Which of 13 crystals that contain gallium has an elastic constant C12 of 116.03 GPa, to within 3.00 GPa? Candidates are calculated one after another with PET-MAD-S 1.6 in UPET.

For each candidate, the formation energy is available from earlier work and appears in the table below.

```
candidate           formation energy (eV/atom)
Ga5GePb2 (P3m1)                           0.10
Zn2Ga5Ge (P3m1)                           0.09
Sc3AlGa2N6 (P3m1)                        -1.39
Al3Ga3Sb5As (P3m1)                       -0.27
Ga5In3P8 (P3m1)                          -0.42
Ga2In2SbAs3 (R3m)                        -0.34
LuAlGa2S6 (R3)                           -1.17
Y4GaN5 (R-3m)                            -1.59
AlGa2AsP2 (P3m1)                         -0.56
ScAl2GaN4 (P-42m)                        -1.38
GaIn6Sb2As5 (R3m)                        -0.31
AlGa2SbAs2 (I-4m2)                       -0.41
Al3Ga2SbAs4 (R3m)                        -0.49
```

Among crystals that contain gallium, earlier results indicate that a higher formation energy mostly goes with a lower elastic constant C12. The choice of candidates follows this trend. Calculated first, GaIn6Sb2As5 gives an elastic constant C12 of 35.10 GPa. Too low. The search turns to Y4GaN5, whose formation energy of -1.59 eV/atom is lower, and finds 114.81 GPa. This lies within the tolerance around the target of 116.03 GPa, so this crystal is the one sought. The search required two runs.